Searching among crystals that contain strontium for a given density

Which of 12 crystals that contain strontium has a density of 5.39 g/cm³, within 0.10 g/cm³? To answer this, we calculate the density of one candidate after another with PET-OMat-S in UPET 0.3.1. The mean atomic mass of each candidate is already known and is listed below.

| candidate | structure | mean atomic mass (u) |
|---|---|---|
| SrCoAgAs2 | P4/nmm | 80.9 |
| Ba2SrTi3O9 | P4mm | 43.3 |
| Sr5Bi3 | P6_3/mcm | 133.1 |
| SrAg2Ge2 | I4/mmm | 89.7 |
| SrCaCu2O4 | P4/mmm | 39.8 |
| BaSrTa2O6 | P4/mmm | 68.3 |
| SrEuO2 | Pm | 67.9 |
| SrCoO3 | cubic perovskite | 38.9 |
| Sr2Zr2P3Cl3 | Amm2 | 55.7 |
| Sr2InSbS6 | Pmm2 | 60.4 |
| SrZrO3 | Pnma | 45.4 |
| Sr2VInS6 | Pmm2 | 53.3 |

For crystals that contain strontium, earlier results indicate that the density is mostly higher where the mean atomic mass is higher. The choice of candidate is guided accordingly.

The first calculation, for SrCaCu2O4, yields a density of 5.18 g/cm³. Since the value is too low, the next candidate should have a higher mean atomic mass. We choose Ba2SrTi3O9 (43.3 u), which gives 5.48 g/cm³. This crystal is therefore the one sought, and the search ends here.